Among 12 crystals that contain indium, a crystal with a band gap of 1.173 eV, within 0.200 eV, was sought by calculating the band gap of one candidate after another with HSE06 in VASP. Before the calculations, the structures were relaxed with PBEsol.

Each candidate's mean atomic mass, which is known in advance, appears in the following table.

| candidate | structure | mean atomic mass (u) |
|---|---|---|
| ScGa2InO6 | P-3m1 | 39.52 |
| AlInP2 | P-4m2 | 50.94 |
| TiInF4 | P-43m | 39.78 |
| Li2AlInSe4 | I-4 | 58.95 |
| ScInSi2O7 | C2/m | 29.81 |
| MnIn2AgS4 | I-42m | 65.09 |
| Nd3InN | Pm-3m | 112.31 |
| InAs | rock salt | 94.87 |
| In3AsP2 | Cm | 80.22 |
| AlGaInAs3 | Cc | 72.72 |
| CuInS2 | I-42d | 60.62 |
| YScInN3 | Imm2 | 48.45 |

Among crystals that contain indium, a higher mean atomic mass has in earlier results mostly gone with a smaller band gap, which served as a guide in choosing the next candidate.

For AlGaInAs3, the first crystal calculated, the band gap is 1.460 eV.

As the value is above the target, In3AsP2 is chosen next for its higher mean atomic mass of 80.22 u, and it gives 1.197 eV.

Its result meets the target of 1.173 eV within the tolerance, which identifies it as the crystal sought.